Which of 12 crystals of space group P-4m2 reaches a maximum zone-centre phonon frequency without LO shift of 397 cm⁻¹, within 20 cm⁻¹? We answer this with SevenNet-l3i5 in SevenNet, calculating one candidate at a time.

Earlier calculations supply these values of the mean nearest-neighbour distance for the candidates:

\begin{tabular}{lr}
\hline
candidate & mean nearest-neighbour distance (Å) \\
\hline
TaSiC2 & 1.969 \\
Fe3Pd3Pt2 & 2.674 \\
GeSn2C & 2.373 \\
Mn2AgAuAs2 & 2.644 \\
GaInN2 & 2.041 \\
GaInAs2 & 2.557 \\
Na2Ge2Br3Cl3 & 2.864 \\
In4AsP3 & 2.595 \\
ZrHfO4 & 2.078 \\
LiIn3P2Te2 & 2.662 \\
TlNiSb2 & 2.596 \\
GaInP2 & 2.449 \\
\hline
\end{tabular}

This trend holds for crystals of space group P-4m2 in earlier results: as the mean nearest-neighbour distance gets larger, the maximum zone-centre phonon frequency without LO shift mostly gets lower. It guides which candidate comes next.

1. The search begins with Na2Ge2Br3Cl3, which gives 184 cm⁻¹.
2. Too low, so we choose GaInAs2, whose mean nearest-neighbour distance is smaller at 2.557 Å. Its result is 218 cm⁻¹.
3. That is too low, so the next candidate has a smaller mean nearest-neighbour distance: GeSn2C, at 2.373 Å. It gives 405 cm⁻¹.

GeSn2C meets the target with 405 cm⁻¹, after three runs.